This search determines the strain along [010] under uniaxial stress that brings the density of VPb2SbO6 (Amm2) to 8.33 g/cm³, within 0.01 g/cm³. Calculations use MACE-MPA-0 and are performed in MACE. Runs are available only at the following settings: -1, 0, +1 and +2 %.

The initial calculation at 0 % yields 8.36 g/cm³. Because stretching a crystal usually lowers its density, and the value obtained so far is too high, the search moves to +1 %. This run gives 8.33 g/cm³. The result agrees with the target of 8.33 g/cm³ within the tolerance. The search is complete after two runs.